The mean nearest-neighbour distance of Si2N2O (Cmc2_1) was calculated with VASP 6.6.1 at the PBE level for several values of the thickness of a film with (110) faces, until a value of 1.6689 Å was reached within 0.0010 Å. No runs are possible at settings other than 4.7, 9.4, 14.2 and 18.9 Å.

A first run at 14.2 Å gave 1.6666 Å. The first result is below the target, so a second point at 18.9 Å was calculated to find the direction of change. A value of 1.6691 Å was obtained. The deviation from the target of 1.6689 Å is smaller than the tolerance, and the search was stopped at this point.